At what strain along [010] under uniaxial stress does the band gap of BaTi2PbO6 (Amm2) reach 2.769 eV, to within 0.009 eV? In this example we answer that question with r2SCAN calculations in GPAW. Each calculation has to use one of the settings listed here: 0, +0.8, +1.6 and +2.4 %.

We begin at +0.8 %, which gives 2.709 eV.
We are below the target, and we cannot tell from one result which way to go. A run at 0 % gives 2.656 eV.
Using a linear estimate based on the last two runs, the target should lie at about +1.71 %. We try +1.6 %, the nearest available setting, which gives 2.764 eV.
This is near enough to 2.769 eV, so we stop after three runs.